For WMoS4 (P-6m2), we look for the pressure that gives a lattice parameter c of 12.1165 Å within 0.0100 Å. Each run is a calculation with LDA in VASP. Calculations can be carried out only at the following settings: 0, 0.5, 1 and 1.5 GPa.

Starting at 1 GPa, the value comes out as 11.9455 Å. It is known that pressure usually shortens the lattice parameters. With the present value too low, the search therefore continues with 0.5 GPa, and the result is 12.0251 Å. The last two runs suggest, by a linear estimate, a setting of about -0.07 GPa. The closest one available is 0 GPa, and it yields 12.1175 Å. Since this is within the tolerance, the search is complete.

For reference, the following table summarises every run in the sequence in which it was performed.

\begin{tabular}{lr}
\hline
pressure (GPa) & c (Å) \\
\hline
1 & 11.9455 \\
0.5 & 12.0251 \\
0 & 12.1175 \\
\hline
\end{tabular}